Screening crystals of space group Imm2 for a target estimated Vickers hardness

This entry searches 10 crystals of space group Imm2 for an estimated Vickers hardness of 4.77 GPa within 0.20 GPa, calculating one candidate at a time by PET-MAD-S 1.6 in UPET.

The following table collects the bulk moduli of the candidates, taken from earlier calculations.

| candidate | bulk modulus (GPa) |
|---|---|
| Ga3As2P | 66.94 |
| Si3GeSn2 | 64.24 |
| B3SbAs2 | 123.47 |
| Ga3AsPN | 97.38 |
| Ge9Sn | 57.26 |
| Ga5SbAs2P2 | 65.22 |
| Ga2In3N5 | 155.00 |
| Ge4Sn | 54.80 |
| Al2Ga2InP5 | 76.14 |
| Al5Sb4P | 54.95 |

I choose candidates with the help of earlier results for crystals of space group Imm2: in these, the bulk modulus and the estimated Vickers hardness mostly rise together, so a higher bulk modulus points to a higher estimated Vickers hardness. A first calculation, for B3SbAs2, gives an estimated Vickers hardness of 15.99 GPa. That is too high, so I turn to a crystal with a lower bulk modulus: Ge4Sn, whose bulk modulus is 54.80 GPa. It gives 4.83 GPa. So Ge4Sn is the answer, with 4.83 GPa, found in two runs.